We search 12 crystals that contain scandium for an elastic constant C11 of 63.1 GPa, allowing a tolerance of 10.0 GPa. Each candidate is treated individually with SIESTA at the LDA level.

For each candidate, the formation energy has been determined in earlier calculations. These values are collected below.

```
candidate,structure,formation energy (eV/atom)
ScInSe3,P6_3/mmc,-1.0088
ScNbSiGeO8,I-4m2,-2.9813
Sc2Te2Se,R-3m,-1.4125
ScBiTeSe2,R3m,-0.9021
ScAlAs2,P4/mmm,-0.8129
MgScS2I,I-4m2,-1.6683
ScGe4Sn3,Pm-3m,-0.0075
YSc2InN4,P4/mmm,-1.8393
Sc2CN,R-3m,-1.4194
ScGaN2,P4/mmm,-1.4646
ScGaSb2,P3m1,-0.1948
YSc2GaN4,P4/mmm,-1.9040
```

Within crystals that contain scandium, a higher formation energy has mostly been found together with a lower elastic constant C11 in previous results, and this observation informs which candidate is examined next.

1. The initial candidate, ScAlAs2, returns an elastic constant C11 of 166.3 GPa.
2. The result being too high, the search proceeds to ScGaSb2, whose formation energy of −0.1948 eV/atom is higher. It returns 65.1 GPa.

This identifies the crystal sought, and no further candidates need to be examined.